Search among crystals of two elements for a target elastic constant C11

Sought: one of 9 crystals of two elements with an elastic constant C11 of 41.11 GPa, within 9.00 GPa. Candidates are calculated one at a time with PBE+D3(BJ) in VASP 6.6.1.

The volume per atom of each candidate, known from earlier calculations, is listed below.

\begin{tabular}{lrr}
\hline
candidate & structure & volume per atom (Å³) \\
\hline
MgS & zinc blende & 22.2 \\
CsCl & CsCl type & 35.3 \\
GaN & zinc blende & 11.5 \\
La2Se3 & R-3m & 31.9 \\
SnSe2 & CdI2 type & 25.6 \\
CdS & zinc blende & 25.2 \\
Pt3Te2 & I4/mmm & 20.6 \\
ZrO2 & CdI2 type & 14.1 \\
HgTe & P3\_221 & 30.4 \\
\hline
\end{tabular}

For crystals of two elements, earlier results link a larger volume per atom to a lower elastic constant C11 in most cases. The choice follows this rule.

CdS is calculated first and gives 70.62 GPa. The value lies above the target, so SnSe2 is chosen for its larger volume per atom, 25.6 Å³. It yields 102.79 GPa. The rule of thumb fails for SnSe2, whose result lies further from the target. The volume per atom is not the only factor. With the last result too high, HgTe is chosen next for its larger volume per atom of 30.4 Å³. Its calculation gives 46.06 GPa. The result is within the tolerance. This crystal is the one sought, found after three runs.